At which biaxial strain in the (001) plane does the volume per atom of W3Mo2 (Fmmm) reach 15.478 Å³, within 0.030 Å³? We answer this with calculations using PET-MAD-S 1.6 in UPET. Only the following settings can be used in a run: -3, -2, -1 and 0 %.

The first setting tried is 0 %, which gives 15.902 Å³. At this point the result is too high. It is known that stretching a crystal usually gives it more volume. Applying this, the next setting is -1 %, and the run gives 15.695 Å³. The linear estimate from the last two runs is about -2.0 %. At -2 %, the nearest available setting, the result is 15.487 Å³. The result meets the target of 15.478 Å³ within the tolerance. The search stops here.